The biaxial strain in the (001) plane that brings the mean nearest-neighbour distance of NbVO5 (Pnma) to 1.765 Å ± 0.001 Å is sought, using PBEsol in VASP. Runs are possible only at 0, +1.2, +2.4 and +3.6 %.

Starting at 0 % gives 1.761 Å. Stretching a crystal usually moves its atoms apart. As the value is too low, +2.4 % is the next setting to try. It gives 1.769 Å. A straight-line estimate gives about +1.2 %. The nearest setting, +1.2 %, yields 1.765 Å. With this result inside the tolerance, the search ends. It took three runs.